Calculations with PBEsol in VASP 6.6.1 are used to find, among 12 crystals of four elements, one whose transverse speed of sound equals 3.7 km/s within 0.1 km/s. One candidate is calculated at a time.

Each candidate's mean nearest-neighbour distance has already been calculated. The values are given in the table below.

```
candidate          mean nearest-neighbour distance (Å)
AlIn3Sb2P2 (R3m)                                2.6096
ZnIn2Se3S (Cm)                                  2.4361
ZnCd2Hg2S5 (Imm2)                               2.4744
Al2CuAuSe4 (I-4)                                2.4251
CaMg2SbN (P4/mmm)                               2.4099
Si2GeSnO8 (P2)                                  1.7965
Ba2NiMoO6 (Fm-3m)                               2.1248
K2Mg2SbP (P4mm)                                 2.9809
Li2Ga2TeS3 (C2)                                 2.3574
Ba2CoWO6 (Fm-3m)                                2.1307
Al2GaCu3O6 (C2/m)                               1.8733
NaLi2Rh3O6 (C2/m)                               2.0776
```

Among crystals of four elements, a larger mean nearest-neighbour distance has mostly gone with a lower transverse speed of sound in earlier results, and the search uses this as a guide.

Calculated first, Li2Ga2TeS3 has a transverse speed of sound of 2.3 km/s.

Since the result is below target, Al2GaCu3O6 is chosen for its smaller mean nearest-neighbour distance of 1.8733 Å. It gives 3.7 km/s.

This value lies within the tolerance, which identifies the crystal sought. The search stops after two runs.